Our aim is to find the pressure at which GaInN2 (P3m1) has a minimum direct gap of 1.300 eV, within 0.010 eV. To this end we carry out a series of GLLB-SC calculations in GPAW 26.7.0. All crystal structures had first been relaxed with PBEsol, and the calculations were then carried out on those structures. The only settings at which we can run the calculation are 0, 3, 6 and 9 GPa.

The first run, at 0 GPa, gives 1.062 eV. The first run was made at one end of the range of settings, and its value came out too low. Only settings on one side of it are left to try, so we turn next to 3 GPa, which gives 1.148 eV.

A linear estimate from the last two runs places the target near 8.3 GPa. The nearest setting we can use is 9 GPa, and there the calculation gives 1.304 eV. The result therefore lies close enough to the target of 1.300 eV, and we stop after three runs.